Which of these 8 crystals of two elements reaches a density of 6.32 g/cm³, to within 0.60 g/cm³? Candidates were calculated one by one, r2SCAN in the unnamed code. Known beforehand for each candidate is its mean atomic mass:

```
candidate,mean atomic mass (u)
Nb4Al3 (P6/mmm),64.65
Si4Sn (C2/m),46.21
InBi (Immm),161.90
NbW7 (Cmmm),172.47
V4W3 (I4/mmm),107.90
Ta2W (CdI2 type),181.91
AgCl (rock salt),71.66
Na3Sb (P6_3/mmc),47.68
```

The choice is guided by earlier results for crystals of two elements, where a higher mean atomic mass mostly came with a higher density.

1. The calculated density of NbW7, the first candidate, is 17.77 g/cm³.
2. Too high. Moving to a lower mean atomic mass, I ran Nb4Al3 (mean atomic mass 64.65 u) and got 6.40 g/cm³.

This crystal meets the target within the tolerance. Total: two runs.